Using PBE in the unnamed plane-wave code, the lattice parameter b is calculated for candidates from a set of 9 crystals of space group P-1, one after another, until one reaches 5.19 Å within 0.05 Å. The mean atomic mass of each candidate is already known and is listed in the table below.

| candidate | mean atomic mass (u) |
|---|---|
| Gd4Lu3ScO12 | 69.5 |
| Li2BiAsCl12 | 45.2 |
| La2MnSiO6 | 45.7 |
| NaVH3O | 15.5 |
| NaTaH3O | 37.2 |
| La2FeSiO6 | 45.8 |
| SiGe2SnO8 | 35.0 |
| Y4Ti3NiO12 | 37.5 |
| In2PO5 | 42.6 |

Among crystals of space group P-1, a higher mean atomic mass has mostly gone with a larger lattice parameter b in earlier results, and the search makes use of this. For the first candidate, Y4Ti3NiO12, the calculated lattice parameter b is 5.69 Å. The result lies above the target, so the search turns to SiGe2SnO8, whose mean atomic mass of 35.0 u is lower. Its calculated value is 5.36 Å. Since the result is above the target, a crystal with a lower mean atomic mass is chosen next. This is NaVH3O, whose mean atomic mass is 15.5 u, and its result is 5.10 Å. The search ended without a match. Judging from the results so far and the rule that guided the search, the sought crystal should have a mean atomic mass between 15.5 u and 35.0 u, but none of the untried candidates falls in that range. The closest result, 5.10 Å, belonged to NaVH3O.